### Finding the pressure that gives ZrWN2 (P4/mmm) a desired volume per atom

We want to find the pressure at which ZrWN2 (P4/mmm) has a volume per atom of 10.68 Å³, to within 0.01 Å³, using PBEsol calculations in VASP 6.6.1. Calculations are available only at the following settings: 0, 1.5, 3 and 4.5 GPa.

A first calculation at 0 GPa yields 10.82 Å³. The value so far is too high. Since pressure lowers the volume per atom, the next setting to try is 3 GPa, which gives 10.72 Å³. A straight line through the last two runs reaches the target at about 4.2 GPa. The nearest available setting is 4.5 GPa, which gives 10.68 Å³. This is close enough to 10.68 Å³ to end the search, which took three runs in total.